Among 11 crystals that contain indium, we seek one whose maximum instantaneous d-shell moment is 1.695 μB, to within 0.040 μB. Runs in w2dynamics with PBEsol+DMFT give the maximum instantaneous d-shell moment candidate by candidate. All structures were relaxed with r2SCAN before these calculations. DMFT describes the paramagnet at 600 K. Earlier calculations give the maximum lasting d-shell moment of each candidate:

| candidate | max. lasting moment of a d shell (μB) |
|---|---|
| ZrInNi4 (F-43m) | 0.089 |
| InFe5 (Cmmm) | 2.317 |
| ScInPdPt (F-43m) | 0.000 |
| InPd5 (R32) | 0.040 |
| InMoO4 (Cmmm) | 0.929 |
| In2Ni3Sn (P6/mmm) | 0.070 |
| Nb15In (Pm-3m) | 0.133 |
| In3Ni2 (P-3m1) | 0.033 |
| Ti2InN (P6_3/mmc) | 0.135 |
| InNiAu2 (I-4m2) | 0.152 |
| In2Ru (P4/mmm) | 0.093 |

In crystals that contain indium, a larger maximum lasting d-shell moment usually comes with a larger maximum instantaneous d-shell moment, according to earlier results. The search relies on this.

The first candidate is ZrInNi4, with a maximum instantaneous d-shell moment of 1.021 μB.

The value is too low. Next comes InMoO4, with a larger maximum lasting d-shell moment of 0.929 μB, and it gives 1.650 μB.

That is too low, so the next candidate has a larger maximum lasting d-shell moment: InFe5, at 2.317 μB. It gives 2.622 μB.

No candidate is left to try in the range that matters. The rule guiding the search, together with the results so far, puts the maximum lasting d-shell moment of the wanted crystal between 0.929 μB and 2.317 μB. The closest value so far is 1.650 μB, for InMoO4. The search ends here.